The band gap of 11 crystals of space group R3m is calculated one by one with r2SCAN in the unnamed code until one comes to 1.235 eV within 0.100 eV.

The following values of formation energy come from earlier calculations on the candidates.

| candidate | formation energy (eV/atom) |
|---|---|
| AlGa2InSb4 | −0.227 |
| ScInCdO4 | −2.309 |
| ScAlSb2O6 | −2.391 |
| InGaZnO4 | −1.877 |
| Rb2IBrO6 | −0.876 |
| Sc2Al2InN5 | −1.321 |
| YSc2In2N5 | −1.204 |
| ZrTiSn2O6 | −2.543 |
| AlGa2In2Sb5 | −0.218 |
| Al4SiC2 | 0.154 |
| Zn5Te4Se | −0.603 |

Earlier results for crystals of space group R3m show that those with a higher formation energy mostly have a smaller band gap. This trend guides the choice of candidates, and it applies only to crystals of space group R3m. The first candidate is ScInCdO4, with a band gap of 1.731 eV. The next candidate, InGaZnO4, has a higher formation energy of −1.877 eV/atom and gives 1.765 eV. With InGaZnO4, the result moved the wrong way despite its formation energy. Other factors play a part, and the search goes on. The next candidate, Sc2Al2InN5, has a higher formation energy of −1.321 eV/atom and gives 1.261 eV. The search stops here, since this crystal meets the target. Total: three runs.